**A target band gap among crystals of space group P4/mmm**

The search covers 13 crystals of space group P4/mmm and stops at one whose band gap is 2.2 eV, within 0.1 eV. Calculations use rSCAN in VASP, one candidate per run. The crystal structures were relaxed beforehand with a different method, r2SCAN.

The table below gives the known mean atomic mass for every candidate.

| candidate | mean atomic mass (u) |
|---|---|
| InAu | 156 |
| ZnPbSeS | 96 |
| ZnPbSe2 | 108 |
| HfTiPb2O6 | 74 |
| SrZrAl2O6 | 33 |
| CaZnF4 | 30 |
| SrAl2PbO6 | 44 |
| Ca2ScNbO6 | 31 |
| TiSnPb2O6 | 68 |
| AuSn | 158 |
| Ba2ScNbO6 | 51 |
| NaBiSe2 | 97 |
| Ba2TiPbO6 | 63 |

In crystals of space group P4/mmm, the band gap is mostly smaller when the mean atomic mass is higher, as earlier results show. The search uses this trend to pick candidates.

The search starts with NaBiSe2, which gives 0.0 eV. Too low. The next candidate, SrZrAl2O6, has a lower mean atomic mass of 33 u and gives 2.1 eV. That is within the tolerance, which ends the search with this crystal.